Calculations with PBEsol+D3 in SIESTA 5.4.2 are used to determine the biaxial strain in the (0001) plane at which Zn2TeSe (P3m1) attains a mean nearest-neighbour distance of 2.5115 Å, to within 0.0010 Å. Runs are possible at no settings other than 0, +1, +2 and +3 %, so the question can be answered only to within the spacing of this set.

The search opens with a run at 0 %, which gives 2.4930 Å. It is known that stretching a crystal usually moves its atoms apart. With the current value too low, this fixes the side on which the search must continue, and the run with +2 % returned 2.5115 Å. This lies within the tolerance, and the search ends here.